The aim of this part of the work was to locate the biaxial strain in the (10-10) plane for which the minimum direct gap of GaInO3 (R32) equals 1.57 eV within a tolerance of 0.01 eV. The calculations were carried out with PBEsol in Quantum ESPRESSO 7.5. Structural relaxation had been carried out separately with PBE before the properties were computed. Since runs are possible only at -2.25, -1.5, -0.75 and 0 %, the answer is restricted to these values.

At 0 %, the initial run gives 1.53 eV.

The opening run used an extreme setting and fell short of the target. This left settings on only one side to test, so -0.75 % was tried next and yielded 1.57 eV. This is close enough to the target of 1.57 eV to fall within the tolerance, which ended the search.